Calculations with PBE in CP2K were made to find at which biaxial strain in the (010) plane the strain normal to the plane of NbV (Cmmm) would come to -2.102 %, with a tolerance of 0.300 %. Calculations could be performed at -2.4, -1.2, +1.2 and +2.4 %, and at these settings alone.

The search began at -1.2 %, where the value came out at 1.444 %. Because a crystal that is stretched in a plane usually gets thinner across it, and the value up to this point was too high, +2.4 % was taken as the next setting. It yielded -2.945 %. The last two runs, joined by a straight line, pointed to about +1.7 %. The next run was therefore made at +1.2 %, the nearest setting available, and gave -1.388 %. +1.2 % and +2.4 % were neighbouring settings, and the target of -2.102 % lay between their results, yet neither came within the tolerance. The closer was +1.2 %, with -1.388 %. A straight line between the two results reached the target at about +1.8 %.